The task is to find, among 17 crystals of space group C2/m, one with a bulk modulus of 159.6 GPa, within 7.0 GPa. Candidates are calculated one by one with MACE-MPA-0+D3(BJ) in MACE. Earlier calculations give the formation energy for each candidate. The values are listed below.

```
candidate  formation energy (eV/atom)
MgZn6O7                        -1.696
MgTiO3                         -3.117
La2LuAlO6                      -3.657
GeSnSe4                        -0.297
K2LaAlTe4                      -1.015
LiBiCl4                        -1.464
GaAgCl4                        -1.021
Y2InN3                         -1.218
AlInCu2O4                      -1.688
BiSbTe2S                       -0.283
ZrSn3S8                        -0.804
RbK5I6                         -1.777
ZrZnO3                         -2.690
Ca2TiPtO6                      -2.557
Ce3SnO8                        -3.149
Al4GeO8                        -2.923
Ga2S5                          -0.454
```

The choice is guided by earlier results. For crystals of space group C2/m, a higher formation energy mostly means a lower bulk modulus.

First comes La2LuAlO6. The calculated bulk modulus is 174.5 GPa. The result is above the target, so we pick a crystal with a higher formation energy. This is MgTiO3, with -3.117 eV/atom. It yields 157.1 GPa. This crystal meets the target. No further candidates are needed.